AlN (wurtzite): adjusting the pressure to match a given c-axis phonon-limited electron mobility at 300 K

The task: find the pressure at which AlN (wurtzite) has a c-axis phonon-limited electron mobility at 300 K of 462.9 cm²/(V s), give or take 7.0 cm²/(V s). Each trial is a PBEsol calculation run in Quantum ESPRESSO 7.5. The mobility also draws on other calculations: HSE06 bands from VASP, and GGA electron–phonon couplings from Quantum ESPRESSO. The available settings are limited to 0, 2, 4 and 8 GPa.

We start at 2 GPa. The result is 498.4 cm²/(V s). That is too high. From one run we cannot tell which way to go, so we try 0 GPa next. It gives 543.4 cm²/(V s). A straight line through the last two runs reaches the target at about 3.6 GPa. The nearest available setting is 4 GPa, and it gives 465.6 cm²/(V s). This is within the tolerance, so the search ends here.